A screen of crystals of space group P3m1 that contain arsenic by minimum optical phonon frequency

Here the question is which of 8 crystals of space group P3m1 that contain arsenic gives a minimum optical phonon frequency of 50.5 cm⁻¹. A deviation of 3.0 cm⁻¹ is allowed. The minimum optical phonon frequency is calculated candidate by candidate, using PET-OMat-S in UPET 0.3.1.

We start from known values. Earlier calculations give the bulk modulus of all candidates, listed here.

| candidate | bulk modulus (GPa) |
|---|---|
| Al2GaSbAs2 | 55.6 |
| CoRhBiAs | 121.9 |
| B2AsN | 172.4 |
| In4As3P | 49.6 |
| TiInAs2 | 52.7 |
| Al4In2As5P | 71.2 |
| AlFeAsN | 76.8 |
| Mg4SiSn3As8 | 42.8 |

For crystals of space group P3m1 that contain arsenic, earlier results link two properties. When the bulk modulus is higher, the minimum optical phonon frequency is mostly higher. The search follows this trend. The search begins with AlFeAsN. The minimum optical phonon frequency is 97.3 cm⁻¹. The value is too high. The next crystal, Mg4SiSn3As8, has a lower bulk modulus: 42.8 GPa. It gives 17.3 cm⁻¹. The last two results define a straight line. That line meets the target at a bulk modulus near 56.9 GPa. So Al2GaSbAs2 is next, at 55.6 GPa. It yields 48.5 cm⁻¹. The value lies within the tolerance. The crystal we wanted has been found.